### Adjusting the strain along [010] under uniaxial stress to reach a target volume per atom in Si6GeSn (Amm2)

Our goal is a volume per atom of 22.66 Å³ for Si6GeSn (Amm2), within 0.02 Å³, and the setting we can change is the strain along [010] under uniaxial stress. We find it by running PBE calculations in ABINIT 10.8.3. We cannot choose any setting we like here. The only ones we can run are -1.6, -0.8, 0, +0.8 and +1.6 %.

To start, we run the calculation at 0 %. It gives 22.55 Å³. Let us use what we know from physics. The current value is too low, and stretching a crystal usually gives it more volume. That points us toward +1.6 %, and the calculation gives 22.76 Å³. If we draw a straight line through the last two results, it meets the target at roughly +0.84 %. We take the closest available setting, +0.8 %, and get 22.65 Å³. That result lies within the tolerance, and we can stop here. The search took three runs.

To keep track of the steps, all runs are collected here in the order they were carried out.

| strain (%) | volume per atom (Å³) |
|---|---|
| 0 | 22.55 |
| 1.6 | 22.76 |
| 0.8 | 22.65 |